Finding a target minimum direct gap among crystals that contain silicon

We look for a crystal with a minimum direct gap of 1.95 eV, allowing 0.20 eV, among 9 crystals that contain silicon. One candidate at a time is calculated with SCAN in VASP 6.6.1. All structures were first relaxed with PBEsol. Only then were the listed properties calculated, with a different method.

The following table gives the known mean atomic mass of every candidate.

\begin{tabular}{lrr}
\hline
candidate & structure & mean atomic mass (u) \\
\hline
In2SiGeO7 & Cm & 40.2 \\
SiSnS4 & C2 & 45.8 \\
ZrSi2O6 & C2 & 27.0 \\
SiGeN2O & Cc & 28.9 \\
Mg2SiSnP4 & I-4 & 39.9 \\
SiSn & P3m1 & 73.4 \\
Y2WSiO8 & I-4 & 43.1 \\
SiSn & P-6m2 & 73.4 \\
SiO2 & P4\_2/mnm & 20.0 \\
\hline
\end{tabular}

For crystals that contain silicon, previous results suggest a simple guide: where the mean atomic mass is higher, the minimum direct gap is mostly smaller. The candidates are picked with this in mind.

We begin with ZrSi2O6. Its minimum direct gap comes out as 6.00 eV.

That is too high, so the next candidate has a higher mean atomic mass: SiSn (P3m1), with 73.4 u. It gives 0.58 eV.

The result falls short, and the next choice is SiSnS4, whose mean atomic mass of 45.8 u is lower. It yields 1.97 eV.

This crystal is the one that was looked for, so the search ends here.